Screening crystals that contain aluminium by net spin moment per atom

Question: which of 13 crystals that contain aluminium has a net spin moment per atom of 0.136 μB, within 0.020 μB? We calculate the net spin moment per atom one candidate at a time, using revTPSS in VASP 6.6.1. Before these calculations, all structures had been relaxed with PBEsol.

Earlier calculations give the density of states near the Fermi level of each candidate. The table below lists them.

```
candidate	DOS within 0.2 eV of the Fermi level (states/eV per atom)
Al5CoCuPt2Ir (Pm)	0.3
MnAl (P4/mmm)	0.5
Al5CoNi2CuIr (Pm)	0.3
AlCo (P3m1)	0.9
Al3Co (R-3m)	0.5
AlNi6Pt (P4/mmm)	1.3
AlNi6Pd (P4/mmm)	1.2
Al6WMo (C2/m)	0.4
AlNi6Au (P4/mmm)	1.0
Cr4AlSnC2 (P-6m2)	0.9
La2AlRuO6 (I4/m)	0.4
Al5CoCuIrRu2 (Pm)	0.3
AlCoNi6 (P4/mmm)	1.0
```

Among crystals that contain aluminium, a higher density of states near the Fermi level mostly goes with a larger net spin moment per atom. This comes from earlier results. It helps us pick the next candidate.

Candidate 1 is AlNi6Pt. It gives 0.291 μB.

This is too high. So we pick a crystal with a lower density of states near the Fermi level: AlNi6Au, at 1.0 states/eV per atom. It gives 0.268 μB.

The result is above the target. The next candidate should have a lower density of states near the Fermi level. We take Cr4AlSnC2, whose density of states near the Fermi level is 0.9 states/eV per atom, and get 0.142 μB.

This is the crystal the search was after. It took three runs to find it.